At which thickness of a film with (001) faces does CaSe (rock salt) attain a minimum direct gap of 2.05 eV, to within 0.02 eV? This was determined from PBEsol calculations performed with VASP. Calculations are available only at the following settings: 5.9, 8.8, 11.8 and 14.7 Å.

An initial calculation at 14.7 Å yields 2.00 eV.

A value below the target at the limiting setting restricted the search to the settings on the opposite side. Accordingly, 11.8 Å was chosen for the second run, and it gave 2.05 eV. This agrees with the target of 2.05 eV within the tolerance, and the search ends after two runs.